## Finding the strain along [100] under uniaxial stress at which SnSiO4 (P2) reaches a target volume per atom

For SnSiO4 (P2), which strain along [100] under uniaxial stress brings the volume per atom to 14.84 Å³? We accept a result within 0.01 Å³. Calculations are done with rigid-ion Morse, using LAMMPS. The available settings are -1.5, 0, +1.5 and +3 %. No other values can be run.

We start at 0 %. The result is 14.76 Å³. The value so far is too low. Since stretching a crystal usually gives it more volume, the next setting is +1.5 %. It gives 14.84 Å³. The tolerance is met, and no further run is needed.